For ZnCdO2 (P3m1), the strain along [0001] under uniaxial stress is sought at which the transverse strain comes to 0.635 %, with a tolerance of 0.060 %. The runs are PET-OMat-S calculations performed in UPET. Runs can be performed at -1.5, -0.75, +0.75 and +1.5 % and at no other settings.

Starting at +0.75 %, the calculation returns -0.288 %.

The current value is too low. It is known that a crystal that is stretched in one direction usually shrinks across it. The search therefore moves to -1.5 %, which yields 0.618 %.

The target, 0.635 %, is thus reached within the tolerance after two runs.